Searching crystals that contain nitrogen for a target density

The search covers 14 crystals that contain nitrogen and seeks a density of 9.085 g/cm³, within 0.300 g/cm³. The density of each candidate is calculated separately with optB88-vdW in CP2K. The following table gives the known mean atomic mass of every candidate.

| candidate | mean atomic mass (u) |
|---|---|
| KScI2N2 (P4/mbm) | 61 |
| ZrHfTi6N8 (P2/m) | 42 |
| HfTi3N4 (R-3m) | 47 |
| TiN (zinc blende) | 31 |
| HfGeN2 (R-3m) | 70 |
| Ta2RuN3 (P-6) | 84 |
| GaAlN2 (P4/mmm) | 31 |
| Ti2WMoCN (Imm2) | 67 |
| Zr2TaNbN4 (Pmm2) | 64 |
| Hf2CN (Pmmn) | 96 |
| Ti4ZnPbN2 (P-6m2) | 62 |
| Zr3CN2 (C2/m) | 52 |
| Hf3Ti2TaN6 (C2/m) | 75 |
| AlAsN2 (P3m1) | 32 |

Earlier results for crystals that contain nitrogen show that those with a higher mean atomic mass mostly have a higher density. This guides the choice of candidates.

1. The calculation for Ti4ZnPbN2, taken first, yields 7.122 g/cm³.
2. This result is too low, so the next candidate has a higher mean atomic mass: HfGeN2, with 70 u. It gives 8.915 g/cm³.

With this result the search for a crystal matching 9.085 g/cm³ is complete.